The task is to find, among 10 crystals of space group P-3m1, a crystal with a formation energy of -0.87 eV/atom, within 0.10 eV/atom. Candidates are calculated one after another with PBE in VASP 6.6.1.

The table below lists the mean nearest-neighbour distance of every candidate, taken from earlier calculations.

| candidate | mean nearest-neighbour distance (Å) |
|---|---|
| NaLiNi4O6 | 2.043 |
| W5Te8 | 2.729 |
| GeSn2Te2Se | 3.032 |
| HfTaNbC3 | 2.255 |
| Ni3Ag2Au | 2.637 |
| La2O3 | 2.443 |
| LuAlO3 | 2.079 |
| Sn2PbSe3 | 3.045 |
| Sr2H3I | 2.675 |
| Co2NiCu3 | 2.496 |

In earlier results for crystals of space group P-3m1, the mean nearest-neighbour distance and the formation energy mostly rise together: a larger mean nearest-neighbour distance goes with a higher formation energy. This is used to select the next candidate.

Starting with Co2NiCu3, the formation energy is found to be 0.05 eV/atom.

Too high. We move to a smaller mean nearest-neighbour distance and take HfTaNbC3, whose mean nearest-neighbour distance is 2.255 Å. The result is -0.78 eV/atom.

This agrees with the target of -0.87 eV/atom within the tolerance, which identifies the crystal sought after two runs.